For Ge (diamond), the pressure is varied until the density is 5.359 g/cm³ within 0.010 g/cm³. All runs use LDA in SIESTA 5.4.2. The settings open to calculation are 0, 1, 2 and 4 GPa, and no others.

The first run, at 0 GPa, gives 5.289 g/cm³. The value so far is too low. Since pressure raises the density, the next run uses 1 GPa, which gives 5.364 g/cm³. This meets the target within the tolerance. The search ends after two runs.